**Searching crystals of space group P-6m2 for a wanted maximum zone-centre phonon frequency without LO shift**

Using PBEsol in the unnamed code, we calculate the maximum zone-centre phonon frequency without LO shift of 11 crystals of space group P-6m2 one at a time until one comes to 663.11 cm⁻¹, within 10.00 cm⁻¹.

For each candidate, the bulk modulus is available from previous calculations and is listed below.

```
candidate  bulk modulus (GPa)
Mo2BAs                    240
YAlN2                     153
V2W3C5                    360
Nb2SiC                    217
Hf4BiAsP2                 134
NbRuGe                    228
TiV2CN2                   303
Ti3MoN4                   306
Zr2TiNbN4                 285
TiTaCN                    282
HfTaNb2N4                 329
```

Previous results for crystals of space group P-6m2 point to a simple trend, in which those with a higher bulk modulus mostly also have a higher maximum zone-centre phonon frequency without LO shift. The choice of candidates follows this trend.

Our first choice is TiV2CN2. Its maximum zone-centre phonon frequency without LO shift is 700.05 cm⁻¹. That is too high, so next comes a crystal with a lower bulk modulus: Zr2TiNbN4, whose bulk modulus is 285 GPa. It gives 668.43 cm⁻¹. The value agrees with the target within the tolerance, and the search is complete after two runs.